### Al2Ga2AsP3 (Pm): the biaxial strain in the (100) plane needed for a wanted mean nearest-neighbour distance

I search for the biaxial strain in the (100) plane that brings the mean nearest-neighbour distance of Al2Ga2AsP3 (Pm) to 2.389 Å ± 0.001 Å, calculating with PBEsol in VASP 6.6.1. Available settings: 0, +1.2, +2.4 and +3.6 %. Calculations at other settings are not possible.

At 0 %, the result is 2.371 Å. The value so far is too low. Since stretching a crystal usually moves its atoms apart, I moved to +2.4 %, which gives 2.386 Å. Since the last step helped but did not suffice, I go further, to +3.6 %, and obtain 2.389 Å. It matches the target of 2.389 Å within the tolerance. Search complete.